At which biaxial strain in the (0001) plane does the density of TeO3 (R-3c) come to 6.42 g/cm³, within 0.02 g/cm³? We find out with SevenNet-0 in SevenNet 0.13.0. We can run the calculation only at -4.5, -3, -1.5 and 0 %.

Run one uses 0 % and yields 6.03 g/cm³. Here stretching a crystal usually lowers its density. Our result is too low, so -1.5 % is the sensible next step. It yields 6.15 g/cm³. A straight line through the last two runs reaches the target at about -4.9 %. The nearest available setting is -4.5 %. It gives 6.42 g/cm³. The result is within the tolerance, so no further run is needed.